The formation energy of Pb2SeS (Cm) is to reach −0.62 eV/atom within 0.01 eV/atom. The share of S replaced by Te needed is found by calculations with r2SCAN in VASP 6.6.1. Calculations can be run at 0, 33.3, 66.7 and 100 % and at no other settings.

At 100 %: −0.54 eV/atom.
The first run used the extreme setting, and its value was too high, so only settings on one side remain. Next is 66.7 %, giving −0.56 eV/atom.
Correct direction but too small a step. Run at 0 % gives −0.62 eV/atom.
The search is complete after three runs, as this result lies within tolerance.